This search looks for the biaxial strain in the (0001) plane that brings the band gap of AlGaInN3 (P3m1) to 0.907 eV, to within 0.007 eV, using r2SCAN calculations in GPAW. These calculations start from structures relaxed with another method, PBEsol. Calculations can be performed at 0, +0.75, +1.5 and +2.25 % only.

The initial run is made at 0 % and gives 0.853 eV.

With the first run at an end of the range and its value too low, only one direction is left to explore. The workflow continues with +0.75 %: 0.911 eV.

With this result inside the tolerance, the workflow finishes after two runs.

An interpolation between the runs puts the exact target of 0.907 eV near +0.698 %.